## Worked problem: a target volume per atom among crystals that contain bromine

Using PET-OMat-S in UPET, candidates among 15 crystals that contain bromine are calculated one by one until one has a volume per atom within 0.80 Å³ of 33.55 Å³. The mean atomic mass of each candidate is already known:

| candidate | mean atomic mass (u) |
|---|---|
| Na2MoBr3Cl3 (R3m) | 54.2 |
| CsCaBr3 (P6_3/mmc) | 82.5 |
| Ti2BrN (P-6m2) | 47.4 |
| Cs3Rb2KBr3Cl3 (Cmm2) | 79.6 |
| CuAgBr2 (R3m) | 82.8 |
| Rb3BrCl2 (P-3m1) | 67.9 |
| Cs3Sb2Br9 (P-3m1) | 97.2 |
| CsGeI2Br (Fmmm) | 107.8 |
| CsRbSnBr6 (F-43m) | 90.7 |
| CuAu2Br2Cl (P3m1) | 108.8 |
| ScAlBr5Cl (P1) | 63.4 |
| CsSrBr3 (P1) | 92.0 |
| RbPbBr3 (cubic perovskite) | 106.5 |
| NaCuBr2 (R-3m) | 61.6 |
| Cs2Sn2Br3Cl3 (Pmmm) | 84.9 |

Earlier results for crystals that contain bromine show that those with a higher mean atomic mass mostly have a larger volume per atom. This guides the choice of the next candidate.

1. The first candidate is Cs2Sn2Br3Cl3, with a volume per atom of 38.48 Å³.
2. Above the target: a lower mean atomic mass is needed, and Cs3Rb2KBr3Cl3, at 79.6 u, gives 36.54 Å³.
3. Drawing a straight line through the last two results gives a mean atomic mass of about 71.4 u for the target. Next, then, is Rb3BrCl2 (67.9 u), with 33.84 Å³.

The search therefore ends here, after three runs, with the crystal that reaches 33.55 Å³.